## Screening crystals of space group C2/m for a given minimum optical phonon frequency

We now ask which of 14 crystals of space group C2/m has a minimum optical phonon frequency of 24.12 cm⁻¹, within 3.00 cm⁻¹. The minimum optical phonon frequency is calculated with EAM in LAMMPS 22 Jul 2025, one candidate at a time.

The table below lists the mean atomic mass of each candidate, which is already known.

| candidate | mean atomic mass (u) |
|---|---|
| Pt6WMo2 | 172 |
| Fe3Ni8Pt | 69 |
| FeNi4Pd2 | 72 |
| NiPd | 83 |
| AgAu3Pd4 | 141 |
| CuAgPd2 | 96 |
| Fe5CoNi4 | 57 |
| CuAu7 | 180 |
| Co3Pd | 71 |
| Al5Cu | 33 |
| Fe3Ni2Pd | 65 |
| Fe3Co2Pd5 | 82 |
| Fe4Ni3 | 57 |
| Fe4NiPd2Pt | 86 |

To choose among the candidates, we use a trend seen in earlier results for crystals of space group C2/m: those with a higher mean atomic mass mostly show a lower minimum optical phonon frequency.

For Co3Pd, the first crystal we calculate, the minimum optical phonon frequency is 115.76 cm⁻¹.

That lies above the target, so we look for a higher mean atomic mass. The choice is CuAu7, whose mean atomic mass is 180 u, and the result is 26.07 cm⁻¹.

CuAu7 meets the target with 26.07 cm⁻¹, against 24.12 cm⁻¹, after two runs.